I searched 9 crystals that contain carbon for one with a shear modulus of 112 GPa, allowing 3 GPa either way. The shear modulus of each candidate came from a separate PET-MAD-S 1.6 calculation in UPET 0.3.1. Earlier calculations give the formation energy for every candidate, listed here:

| candidate | structure | formation energy (eV/atom) |
|---|---|---|
| HfTiCN | Cm | -1.556 |
| HfTa2WC4 | R3m | -0.620 |
| Ti4AlSbC2 | P-6m2 | -0.818 |
| WSiC2 | R3m | 0.213 |
| Si8GeSnC10 | Pm | -0.096 |
| Si2GeC | P-4m2 | 0.215 |
| Sc2Nb2CN3 | R-3m | -1.338 |
| ZrHf2C2N | I4mm | -1.430 |
| HfRuC | P-62m | -0.412 |

For crystals that contain carbon, earlier results suggest a trend: the formation energy and the shear modulus tend to move in opposite directions, so those with a higher formation energy mostly have a lower shear modulus. This guides which one to pick.

The search begins with HfTiCN. Its shear modulus is 168 GPa.

That is too high, so the next candidate should have a higher formation energy: HfRuC, with a formation energy of -0.412 eV/atom. It gives 136 GPa.

This is more than the target, which points toward a higher formation energy. WSiC2, with 0.213 eV/atom, gives 113 GPa.

This is close enough to the target of 112 GPa, so the search ends here, after three runs.